## Which share of Nb replaced by Ta brings Nb3AlCN3 (Pmm2) to the wanted volume per atom?

Our target is a volume per atom of 10.697 Å³ for Nb3AlCN3 (Pmm2), within 0.006 Å³. We vary the share of Nb replaced by Ta and calculate each setting with MACE-MPA-0 in MACE. We restrict the search to 0, 33.3, 66.7 and 100 %, since the setup allows runs at these settings only.

We begin with a run at 33.3 %, which gives 10.675 Å³. Too low so far. To learn which way to go, we add a run at 66.7 %, which gives 10.607 Å³. The direction is wrong, so the next run is at 0 %, on the opposite side. It yields 10.699 Å³. This lies within the tolerance, and the search closes after three runs.

For reference, the table below gives each run described so far, in the order of execution.

| share replaced (%) | volume per atom (Å³) |
|---|---|
| 33.3 | 10.675 |
| 66.7 | 10.607 |
| 0 | 10.699 |